At what share of Si replaced by Al does the lattice parameter a of CoSi (P2_13) come to 4.4367 Å, give or take 0.0020 Å? This search answers the question with PBEsol calculations run in GPAW. Runs are available at 0, 6.25, 12.5 and 25 % and at no other settings.

The first run, at 6.25 %, gives 4.4082 Å. Since the result is below the target and one run gives no direction, we add a run at 0 %, which yields 4.3987 Å. Fitting a straight line through the last two runs, we expect the target near 25.0 %. The closest setting available is 25 %, and there the result is 4.4375 Å. With this result inside the tolerance, we stop after three runs.

All runs discussed so far are collected in the following table, in the order they were carried out.

| share replaced (%) | a (Å) |
|---|---|
| 6.25 | 4.4082 |
| 0 | 4.3987 |
| 25 | 4.4375 |